Target volume per atom within a set of crystals of space group C2/m

This section searches 16 crystals of space group C2/m for one with a volume per atom of 42.03 Å³ within 0.70 Å³. Each candidate's volume per atom is calculated in turn with r2SCAN, using VASP 6.6.1. The mean atomic mass is already known for every candidate and is listed below.

<table>
<tr><th>candidate</th><th>mean atomic mass (u)</th></tr>
<tr><td>Li3In2CoO6</td><td>33.8</td></tr>
<tr><td>TaGa6W</td><td>97.9</td></tr>
<tr><td>Zn3Te2Se</td><td>88.4</td></tr>
<tr><td>ScAlIn2N4</td><td>44.7</td></tr>
<tr><td>NaMnO2</td><td>27.5</td></tr>
<tr><td>ScTaO4</td><td>48.3</td></tr>
<tr><td>RbAu3S2</td><td>123.4</td></tr>
<tr><td>Sc8TeSe7</td><td>65.0</td></tr>
<tr><td>RbAuI3</td><td>132.6</td></tr>
<tr><td>Sc3AlIn2N6</td><td>39.6</td></tr>
<tr><td>HfNb2MoC4</td><td>63.5</td></tr>
<tr><td>NaAu3S2</td><td>113.0</td></tr>
<tr><td>Cu3AuSn4</td><td>107.8</td></tr>
<tr><td>YAl5N6</td><td>25.7</td></tr>
<tr><td>Ta2NbW2C5</td><td>88.3</td></tr>
<tr><td>TaNbSe5</td><td>95.5</td></tr>
</table>

Previous results show a tendency, within crystals of space group C2/m, for a higher mean atomic mass to go with a larger volume per atom. This informs the order in which candidates are examined.

1. The first candidate is NaMnO2, whose volume per atom comes out at 10.76 Å³.
2. With the value below the target, a candidate with a higher mean atomic mass is needed, and RbAuI3 (132.6 u) gives 42.18 Å³.

With this the search is complete after two runs: this is the crystal required.